## Search over biaxial strain in the (100) plane for the target density of ReW2MoS8 (Cm)

At which biaxial strain in the (100) plane does the density of ReW2MoS8 (Cm) come to 7.152 g/cm³, within 0.020 g/cm³? Calculations with PBE+D3(BJ) in VASP answer this. Only the settings -1, 0, +1 and +2 % can be run.

At 0 %, the first result is 7.268 g/cm³. Stretching a crystal usually lowers its density. With the value too high, this points to +1 % as the next setting. Result: 7.156 g/cm³. The result meets the target of 7.152 g/cm³ within tolerance. The search ends after two runs.